Which of 9 crystals with the half-Heusler structure has a transverse speed of sound of 2.537 km/s, within 0.040 km/s? I worked through them one at a time with PBE calculations in GPAW.

The table below lists the volume per atom of every candidate, as known from earlier calculations.

| candidate | volume per atom (Å³) |
|---|---|
| LiMgBi | 23.6 |
| HfNiGe | 16.8 |
| NbNiSi | 15.2 |
| MgAuSn | 22.9 |
| NaLiS | 20.0 |
| LiMgAl | 20.9 |
| ScAuSn | 23.0 |
| TaRuSb | 19.7 |
| VRuSb | 18.3 |

In earlier results for crystals with the half-Heusler structure, the ones with a larger volume per atom mostly had a lower transverse speed of sound, which is what I used here.

The first run, on LiMgBi, gives 1.610 km/s. That is too low. The next candidate has a smaller volume per atom. It is VRuSb, at 18.3 Å³, and it gives 2.419 km/s. A straight line through the last two results puts the target at a volume per atom of about 17.5 Å³. Of the candidates left, HfNiGe comes nearest with 16.8 Å³, and it gives 2.849 km/s. So the search ends without a result this time. Given what I've computed and the rule I followed, a volume per atom between 16.8 Å³ and 18.3 Å³ is what I'd need, but there's no untried candidate left in that range. The value that came closest was that of VRuSb, 2.419 km/s, and that was after three runs.